Searching among crystals of space group I-42d that contain phosphorus for a target band gap

Which of 9 crystals of space group I-42d that contain phosphorus has a band gap of 0.88 eV, within 0.09 eV, is settled here by calculating the candidates one after another with HSE06 in VASP. Before these calculations, all structures were relaxed with PBEsol. The following table gives the known mean atomic mass of every candidate.

```
candidate,mean atomic mass (u)
ZnSnP2,61.51
Al2AsP,39.96
CuPN2,30.63
LiPN2,16.48
In2AsP,83.88
Ga2SbP,73.05
Ga2BiP,94.85
Ga2AsP,61.34
CdGeP2,61.75
```

Among crystals of space group I-42d that contain phosphorus, a higher mean atomic mass has mostly gone with a smaller band gap in earlier results, and the choice of candidates follows this.

The first candidate is Ga2AsP, with a band gap of 2.13 eV. Next comes In2AsP, chosen for its higher mean atomic mass of 83.88 u because the last result was too high, and it yields 0.93 eV. Since the result is close enough to the target of 0.88 eV, this is the crystal sought, found after two runs.